## Exercise: tuning the volume per atom of Sn6O (P-31m) through the pressure

We want the pressure at which Sn6O (P-31m) has a volume per atom of 22.5 Å³. A deviation of up to 0.1 Å³ is acceptable. The calculations use SevenNet-0 in SevenNet. The calculations are limited to the settings 0, 2, 4 and 8 GPa.

At 0 GPa, the calculation gives 23.4 Å³.
We have a value that is too high. It is known that pressure lowers the volume per atom. That points the search toward 4 GPa. With 4 GPa we obtain 22.1 Å³.
The linear estimate is 2.8 GPa. Of the available settings, 2 GPa is nearest. It yields 22.7 Å³.
The results for 2 GPa and 4 GPa lie on either side of 22.5 Å³. These two settings are neighbours. Neither is within the tolerance. We therefore keep 2 GPa, whose result is 22.7 Å³. The target would be reached at about 2.7 GPa on a straight line between them.